We determine the biaxial strain in the (001) plane at which the density of Mo6PbSe4S4 (P-1) reaches 6.535 g/cm³ within 0.007 g/cm³, using PET-OMat-S calculations in UPET. Runs are available at -0.5, 0, +0.5 and +1 % and at no intermediate values.

At 0 %, the initial calculation yields 6.583 g/cm³. Physical reasoning sets the next step: stretching a crystal usually lowers its density. As the value is too high, the search continues at +1 % and obtains 6.484 g/cm³. Following a straight line through the latest pair of runs points to roughly +0.48 %. The calculation at +0.5 % returns 6.532 g/cm³. This lies within the tolerance of the target, so the search ends after three runs.